We looked for a crystal among 10 crystals of four elements whose minimum direct gap is 0.50 eV, with a tolerance of 0.04 eV. Each candidate was calculated in turn with rVV10 in VASP 6.6.1.

The table below lists the mean atomic mass of each candidate, which we already know.

| candidate | mean atomic mass (u) |
|---|---|
| ScInGeS4 (R3m) | 51.5 |
| H4SeCN2 (Pmc2_1) | 15.4 |
| LiCoH4O4 (P-1) | 13.4 |
| InGeBi3Te7 (P3m1) | 142.3 |
| AgBP2S6 (C2) | 37.3 |
| Si4Sn4Te9S3 (P1) | 91.6 |
| TeH4CN2 (P2_12_12) | 21.5 |
| Mo2Te2SeS (Cm) | 93.0 |
| Sn4Te2SeS (Pm) | 105.1 |
| Ge4Te2SeS (Pm) | 82.1 |

To pick candidates, we used a trend from earlier results for crystals of four elements. There, a higher mean atomic mass mostly comes with a smaller minimum direct gap. We started with AgBP2S6, which gives 1.07 eV. The result is too high. Si4Sn4Te9S3, with a mean atomic mass of 91.6 u, is a candidate with a higher mean atomic mass, and it gives 0.97 eV. The value is above the target, so we picked Sn4Te2SeS, which has a higher mean atomic mass (105.1 u). Its result is 0.78 eV. Since this is too high, the next candidate should have a higher mean atomic mass. We chose InGeBi3Te7 (142.3 u) and got 0.50 eV. So this is the crystal we were looking for.